To identify which of 9 crystals of space group R-3m has an effective electron mass of 0.6 mₑ within 0.1 mₑ, we calculate the candidates one at a time with r2SCAN+rVV10 in VASP 6.6.1. The calculations start from structures relaxed with r2SCAN. The following table gives the minimum direct gap of each candidate as obtained in earlier calculations.

```
candidate   minimum direct gap (eV)
K2LiLuCl6                       5.7
Ge5SnN8                         1.8
Rb2LiLuCl6                      5.8
Cs2LiLuCl6                      5.9
Al2CO                           1.2
SnSiO4                          3.5
Sn2SeO3                         2.1
Sc5Al3N8                        1.9
ZnGeO2                          0.9
```

The choice follows a trend from earlier results for crystals of space group R-3m: those with a larger minimum direct gap mostly show a larger effective electron mass. The first candidate, Ge5SnN8, gives 0.2 mₑ. Being below the target, this points to a crystal with a larger minimum direct gap, and SnSiO4, at 3.5 eV, yields 0.6 mₑ. This crystal therefore matches the target of 0.6 mₑ, and the search stops after two runs.